**A wanted formation energy among crystals of space group C2/m**

The question is which of 11 crystals of space group C2/m comes within 0.06 eV/atom of a formation energy of -1.34 eV/atom. Calculations with r2SCAN in the unnamed plane-wave code check one candidate at a time.

The volume per atom of each candidate is known from earlier calculations and appears below.

```
candidate    volume per atom (Å³)
MgBi2O6                    13.659
WSiGe                      14.231
Hf5Nb2N7                   11.411
Nb4V2C3                    13.110
Mg2TaN3                    10.393
Na3ClF2                    15.464
Cd4PbTe5                   29.306
GaInSe3                    25.015
Zr2Ta2ReW                  19.039
Cu3Au4PdSn4                18.311
W2S5O                      27.039
```

In crystals of space group C2/m, a larger volume per atom usually comes with a higher formation energy, according to earlier results. The search relies on this. The candidate W2S5O goes first and gives -0.51 eV/atom. The result exceeds the target. We move to a smaller volume per atom and pick Zr2Ta2ReW (19.039 Å³), which gives -0.25 eV/atom. The result for Zr2Ta2ReW breaks the expected trend and moves away from the target, so more than the volume per atom counts. Since the value is too high, we choose Mg2TaN3, whose volume per atom is smaller at 10.393 Å³. Its result is -1.32 eV/atom. The result matches the target of -1.34 eV/atom within the tolerance. This is the crystal the search looks for.